Search among crystals of three elements for a target minimum direct gap

Candidates: 11 crystals of three elements. Wanted: a minimum direct gap of 0.935 eV, allowing 0.100 eV. Each is calculated in turn with r2SCAN+D3(BJ) in VASP. All crystal structures had first been relaxed with PBEsol. Each candidate's mean atomic mass, known beforehand, is listed below.

| candidate | structure | mean atomic mass (u) |
|---|---|---|
| Mg3Te2S | P-3m1 | 60.03 |
| AlIn3N4 | R3m | 53.43 |
| LaAgF4 | P-6m2 | 53.80 |
| Sn2CO6 | C222 | 38.38 |
| SrCaO2 | Pnma | 39.92 |
| Cd3Se3O10 | P2_1 | 45.88 |
| InAlSb2 | F-43m | 96.33 |
| Al5As3P2 | Cm | 42.16 |
| Mg3ZnO4 | R-3m | 25.29 |
| Ga3AlN4 | P-43m | 36.52 |
| YbMg2Sb2 | P-3m1 | 93.04 |

Past results for crystals of three elements: where the mean atomic mass is higher, the minimum direct gap is mostly smaller. Choosing candidates on that basis. For Sn2CO6, taken first, the calculated minimum direct gap is 2.296 eV. The value is too high, so the next pick has a higher mean atomic mass. Mg3Te2S, with 60.03 u, gives 1.889 eV. That is above the target. Moved to a higher mean atomic mass with YbMg2Sb2, at 93.04 u. Result: 1.916 eV. The result for YbMg2Sb2 runs counter to the rule and away from the target, which shows the mean atomic mass is not all that matters. The search goes on. Result above target. Next candidate InAlSb2, whose mean atomic mass of 96.33 u is higher. It gives 0.972 eV. This crystal meets the target of 0.935 eV. Search ended after four runs.